The aim was to find the pressure for which the density of Bi2Te2S (R3m) equals 8.300 g/cm³ to within 0.030 g/cm³. To this end, LDA calculations were run with CP2K. Runs are available at 0, 1.5, 3 and 4.5 GPa only.

The first run, at 0 GPa, gave 7.856 g/cm³. So far the result is too low. It is known that pressure raises the density. Accordingly, 1.5 GPa is chosen as the next setting, and 8.087 g/cm³ is obtained. A linear estimate from the two most recent runs gives about 2.9 GPa. Since 3 GPa is the nearest available setting, it was used. The result was 8.288 g/cm³. The target of 8.300 g/cm³ is thus met within the tolerance, and the search is ended after three runs.

In the table below, each run described above is given in the order of execution.

| pressure (GPa) | density (g/cm³) |
|---|---|
| 0 | 7.856 |
| 1.5 | 8.087 |
| 3 | 8.288 |